The aim is to identify, among 14 crystals that contain lutetium, a crystal whose effective hole mass is 0.981 mₑ within 0.050 mₑ. Candidates are calculated sequentially with PBEsol, using VASP 6.6.1.

The minimum direct gap of each candidate is known from earlier calculations and is listed below.

| candidate | structure | minimum direct gap (eV) |
|---|---|---|
| LuSc5Ta2O14 | C2 | 3.38 |
| LaLuO3 | C2/m | 3.90 |
| BaNa3LuSe4 | P-43m | 2.45 |
| LuAl2GaO6 | Cm | 3.22 |
| Lu2ScInN4 | I-4m2 | 0.54 |
| LuYAl2O6 | P2_1/c | 2.82 |
| LuYO3 | R-3c | 2.99 |
| LuAlP2 | P3m1 | 1.72 |
| RbLuTe2 | I4/mcm | 1.63 |
| LuVS4 | I4_1/amd | 0.65 |
| LuY2ScO6 | P-6m2 | 3.22 |
| La2Lu2N3F3 | Pm | 1.97 |
| LuYSc2O6 | Imm2 | 3.35 |
| LaLuAl2O6 | Fm-3m | 3.19 |

Among crystals that contain lutetium, a larger minimum direct gap has in earlier results mostly gone with a larger effective hole mass, and the choice is made accordingly. The first candidate is LuAlP2, with a calculated effective hole mass of 1.476 mₑ. With the value too high, the next choice is LuVS4, whose minimum direct gap of 0.65 eV is smaller. The calculation gives 0.999 mₑ. With this result the target of 0.981 mₑ is met within the tolerance, and the search among the crystals ends here.